There are 12 crystals of space group Pm. We need one with a maximum zone-centre phonon frequency without LO shift of 947.54 cm⁻¹ within 30.00 cm⁻¹. Each candidate is run separately with PET-OMat-S+D3(BJ) in UPET 0.3.1.

For every candidate, the mean atomic mass is known in advance. It is given below.

| candidate | mean atomic mass (u) |
|---|---|
| Mg3HgSe4 | 73.67 |
| Zn3HgSe4 | 89.08 |
| Ga2B2Sb2AsP | 63.81 |
| Cd3Hg3Te4S2 | 126.13 |
| In4SbAsP2 | 89.74 |
| SiGeSnN4 | 39.35 |
| ZrTiS6 | 41.43 |
| Nb3Al3N8 | 33.69 |
| Si5SnN8 | 26.51 |
| PtSnSe2S2 | 89.31 |
| AlGa2BAs4 | 59.62 |
| MnCdCu4Si2Se8 | 69.34 |

In earlier results for crystals of space group Pm, mean atomic mass and maximum zone-centre phonon frequency without LO shift mostly move in opposite directions. A higher mean atomic mass points to a lower maximum zone-centre phonon frequency without LO shift. The next candidate is picked on that basis.

We start with Ga2B2Sb2AsP. Result: 585.54 cm⁻¹.

Too low, so we look for a lower mean atomic mass. Si5SnN8 has 26.51 u. It gives 1065.06 cm⁻¹.

A linear estimate puts the target at about 35.65 u in mean atomic mass. The nearest candidate left is Nb3Al3N8, with 33.69 u. Result: 943.37 cm⁻¹.

That matches the target of 947.54 cm⁻¹. This is the crystal sought.